Which of the crystals that contain niobium has the wanted Debye temperature

We look for a Debye temperature of 595 K, within 10 K, among 11 crystals that contain niobium. Each candidate gets its own PET-OMAD-S calculation in UPET.

Each candidate's mean atomic mass is already available. The table shows it:

```json
[
  {"candidate": "TiNb2Al9", "structure": "C2/m", "mean atomic mass (u)": 39.7},
  {"candidate": "NbN", "structure": "WC type", "mean atomic mass (u)": 53.5},
  {"candidate": "Zr2TiNbSi8", "structure": "Amm2", "mean atomic mass (u)": 45.7},
  {"candidate": "TiNbIr6", "structure": "P-6m2", "mean atomic mass (u)": 161.8},
  {"candidate": "Ta3Nb5N8", "structure": "Imm2", "mean atomic mass (u)": 70.0},
  {"candidate": "NbSiGeC", "structure": "P3m1", "mean atomic mass (u)": 51.4},
  {"candidate": "TaNbRe2Si8", "structure": "P-1", "mean atomic mass (u)": 72.6},
  {"candidate": "Nb3V3GaGe", "structure": "R3", "mean atomic mass (u)": 71.7},
  {"candidate": "Ta3NbRu4Sb4", "structure": "P-43m", "mean atomic mass (u)": 127.3},
  {"candidate": "Ta3Nb", "structure": "Cmmm", "mean atomic mass (u)": 158.9},
  {"candidate": "TaNb2MoC2", "structure": "P3m1", "mean atomic mass (u)": 81.1}
]
```

We rely on a trend seen in crystals that contain niobium. There, the Debye temperature is mostly lower when the mean atomic mass is higher. The trend applies only to crystals that contain niobium.

For the first candidate, NbSiGeC, the Debye temperature is 406 K.

This is too low. The next candidate should have a lower mean atomic mass. TiNb2Al9, at 39.7 u, gives 597 K.

Its result lies within the tolerance of the target value, 595 K. This crystal is the one sought.